# Search over share of Ge replaced by Zr for a chosen density of states near the Fermi level of Pd4SiGe (P-6)

Question: at which share of Ge replaced by Zr does the density of states near the Fermi level of Pd4SiGe (P-6) reach 0.38 states/eV per atom, within 0.01 states/eV per atom? Answered with r2SCAN calculations in VASP 6.6.1. The available settings are 0, 33.3, 66.7 and 100 %, and no runs can be made at other values.

Run 1 at 0 % yields 0.21 states/eV per atom. The first run used a setting at one end of the available range, and its value came out too low. Only settings on one side remain, so the next run uses 66.7 %. It gives 0.34 states/eV per atom. Drawing a straight line through the last two results gives about 87 %. 100 % is the nearest setting and yields 0.38 states/eV per atom. This meets the target within the tolerance, and no further runs are needed.

The full set of runs follows, in order of execution.

```
share replaced (%)  DOS within 0.4 eV of the Fermi level (states/eV per atom)
0                                                                        0.21
66.7                                                                     0.34
100                                                                      0.38
```